# The pressure at which FeCo (CsCl type) reaches a target lattice parameter a

The aim is to find the pressure at which the lattice parameter a of FeCo (CsCl type) reaches 2.7839 Å, to within 0.0020 Å. The lattice parameter a is calculated with PBEsol in VASP. Calculations are available only at the following settings: 0, 3, 6 and 12 GPa.

The search begins at 0 GPa, which gives 2.7971 Å.

It is known that pressure usually shortens the lattice parameters. With the current value too high, the next run therefore uses 6 GPa and returns 2.7729 Å.

A linear estimate based on the last two runs gives about 3.3 GPa. Taking the nearest available setting, 3 GPa, the result is 2.7846 Å.

The result agrees with the target of 2.7839 Å within the tolerance, so the search stops here.